### Step by step: choosing the pressure for a wanted minimum optical phonon frequency in HfSeS (P-3m1)

We searched for the pressure at which HfSeS (P-3m1) had a minimum optical phonon frequency of 29.21 cm⁻¹, allowing a deviation of 1.00 cm⁻¹. All runs used PET-OMat-S+D3(BJ) in UPET. We could only run calculations at 0, 2, 4 and 8 GPa, so we limited the search to these settings.

We started at 0 GPa and got 26.87 cm⁻¹.

We had started at one end of the range, and the result there was already too low. Because no setting lay further out on that side, the search could only continue in the other direction. The next run used 2 GPa and returned 32.24 cm⁻¹. We had run out of settings to try. The two neighbouring settings 0 GPa and 2 GPa bracketed the target of 29.21 cm⁻¹, yet both missed the tolerance. Of the two, 0 GPa came closer, giving 26.87 cm⁻¹. A linear estimate between them put the target at roughly 0.9 GPa.